**Search among crystals of space group Cm that contain arsenic for a target mean nearest-neighbour distance**

Among 13 crystals of space group Cm that contain arsenic, a crystal with a mean nearest-neighbour distance of 2.689 Å, within 0.020 Å, is sought. Each mean nearest-neighbour distance comes from an r2SCAN calculation in VASP, done one candidate after another.

Known values of mean atomic mass for all candidates are as follows.

| candidate | mean atomic mass (u) |
|---|---|
| Al4AsP3 | 34.47 |
| InBAs2 | 68.87 |
| Al3GaIn2As6 | 69.15 |
| Al6SbAs2P3 | 43.87 |
| Ga8AsP7 | 53.10 |
| AlGa3AsP3 | 50.50 |
| Ga4SbAsP2 | 67.19 |
| Ga4Sb3As | 89.89 |
| Ga2SbAs | 84.03 |
| GaIn4Sb4As | 109.10 |
| B6AsN5 | 17.48 |
| In8SbAs6P | 95.05 |
| GaIn4Sb2As3 | 99.73 |

Among crystals of space group Cm that contain arsenic, a higher mean atomic mass has mostly gone with a larger mean nearest-neighbour distance in earlier results. The search uses this as a guide.

First, Al3GaIn2As6 is calculated, giving 2.479 Å.

Since the result is too low, In8SbAs6P is chosen for its higher mean atomic mass (95.05 u). It gives 2.630 Å.

Drawing a straight line through the last two results points to a mean atomic mass of about 105.17 u. GaIn4Sb4As, with 109.10 u, is nearest among those left and gives 2.696 Å.

The search is complete, since this crystal's result is within the tolerance.